Task: among 10 crystals that contain lithium, find one with a density of 7.73 g/cm³ (tolerance 0.20 g/cm³). Method: PBEsol, in Quantum ESPRESSO, one candidate per run. The table gives the known mean atomic mass of each candidate.

```
candidate    structure  mean atomic mass (u)
CsLi2CuS2        P-6m2                    46
LiCuAgS2          C2/m                    48
NaLiHfMoO6          R3                    40
LiCuO           I4/mmm                    29
Ba2LiReO6        Fm-3m                    56
Li2PdS2           Immm                    37
Li4NF           I4_1/a                    10
LiGa2Ru        Heusler                    62
Li2MgSiSe3S         Cm                    42
Li2TiNiS4         P2/m                    31
```

Trend for crystals that contain lithium from earlier results: higher mean atomic mass, mostly higher density. The candidates are chosen accordingly. First candidate: Ba2LiReO6, with a density of 7.10 g/cm³. The result falls short of the target. Next: LiGa2Ru, whose mean atomic mass is higher (62 u). Result: 7.68 g/cm³. The target is 7.73 g/cm³, and this crystal meets it. Total: two runs.